Biaxial strain in the (001) plane as a means of setting the volume per atom of InAgSe2 (I-42d)

This study seeks the biaxial strain in the (001) plane that brings the volume per atom of InAgSe2 (I-42d) to 26.98 Å³, within 0.03 Å³, by means of PBEsol calculations with the unnamed plane-wave code. The set of settings at which runs were possible comprises -2, -1, 0, +1 and +2 % and no others.

The search starts at 0 % and returns 27.29 Å³. The value obtained so far is too high. Since stretching a crystal usually gives it more volume, the next run used -2 %, which gave 26.99 Å³. This value lies within the tolerance, and the search therefore ends after two runs.